# Finding the biaxial strain in the (0001) plane that gives ScBiO3 (R3c) a chosen density

This search asks which biaxial strain in the (0001) plane gives ScBiO3 (R3c) a density of 7.49 g/cm³, with a tolerance of 0.01 g/cm³. The answer comes from a series of calculations with PBEsol in ABINIT. Only -1.5, -1, -0.5 and 0 % are available as settings for the runs, and any answer must be chosen from among them.

We begin with a first run at 0 %, which gives 7.45 g/cm³.

With a value that is too low, we can use what physics tells us to pick the next setting. In this case stretching a crystal usually lowers its density, which points toward −0.5 %, and that setting gives 7.49 g/cm³.

This is close enough to 7.49 g/cm³ to count as a match, so no further runs are needed. In total we made two runs.